We search 11 crystals of space group P4/mmm for a density of 10.9 g/cm³. The tolerance is 0.3 g/cm³. Candidates are calculated one at a time with MACE-MPA-0 in MACE. Each candidate's mean atomic mass is known in advance, as follows:

```
candidate   mean atomic mass (u)
Fe2Ni3Pt                    80.5
CaTi2SnO6                   35.1
MnGe3TeSe3                  79.7
Sr2ScNbO6                   40.9
Ba3CaP2O                    75.7
Ba2Zr3SnO9                  54.1
Sr2InAgO4                   57.7
Ba3TiSn2O9                  56.1
Sc2AlGaN4                   30.3
TaVN2                       65.0
Mg5CdO6                     27.5
```

Earlier results on crystals of space group P4/mmm help here. Where the mean atomic mass is higher, the density is mostly higher. The next candidate is chosen on this basis.

Starting with Sc2AlGaN4, we obtain 4.8 g/cm³.

Too low. The next choice is MnGe3TeSe3, whose mean atomic mass is higher, at 79.7 u. Its result is 5.7 g/cm³.

The last result is too low. So the next candidate has a higher mean atomic mass: Fe2Ni3Pt, at 80.5 u. It gives 10.9 g/cm³.

That crystal meets the target of 10.9 g/cm³. The search ends after three runs.